## Finding a crystal with a target Debye temperature among crystals of space group I-4m2

Which of 12 crystals of space group I-4m2 has a Debye temperature of 269.2 K, within 20.0 K? The Debye temperature is computed one candidate at a time with PET-MAD-S 1.6 in UPET. Earlier calculations give the volume per atom of each candidate:

| candidate | volume per atom (Å³) |
|---|---|
| AlGa2As2N | 18.45 |
| Ga2InN3 | 12.68 |
| GaB2P3 | 14.19 |
| Al3SbAs2 | 25.03 |
| Cd4HgSe5 | 29.04 |
| Mg3Te2Se | 31.11 |
| Si2GeSnC2 | 15.28 |
| VMoC | 11.87 |
| WMoC | 12.43 |
| Ga2CuPS2 | 19.22 |
| AlIn2Sb3 | 33.04 |
| MgHg4Se5 | 29.07 |

Going by past results for crystals of space group I-4m2, those with a larger volume per atom mostly show a lower Debye temperature, and the candidate is chosen accordingly.

1. First up: Ga2InN3, giving 519.3 K.
2. Too high. A larger volume per atom should help, so Ga2CuPS2 (19.22 Å³) comes next and yields 368.2 K.
3. Linear estimate: the target sits at a volume per atom near 23.50 Å³. Of the remaining candidates, Al3SbAs2 (25.03 Å³) is closest, giving 339.1 K.
4. Above the target. A larger volume per atom is tried with Cd4HgSe5 (29.04 Å³), which gives 170.4 K.

Short answer: no hit. If the results so far and the search rule hold, the wanted crystal should have its volume per atom between 25.03 Å³ and 29.04 Å³, and the untried candidates all lie outside that range. Closest result: Al3SbAs2 with 339.1 K.